Tuning the electron affinity of LiH (rock salt) by thickness of a film with (110) faces

Task: find the thickness of a film with (110) faces at which LiH (rock salt) has an electron affinity of 0.925 eV ± 0.007 eV, using HSE06 in VASP. All crystal structures had been relaxed with PBEsol before these calculations. Runs can be done only at 5.6, 9.9, 14.1 and 18.3 Å.

Starting point: 18.3 Å, giving 1.069 eV.

Since the first run, at an extreme setting, came out too high, the search can only move in one direction. 9.9 Å is next and yields 0.977 eV.

The target is still not reached after a step in the right direction, so the next run is at 5.6 Å: 0.929 eV.

That meets the target 0.925 eV within the tolerance. Search complete after three runs.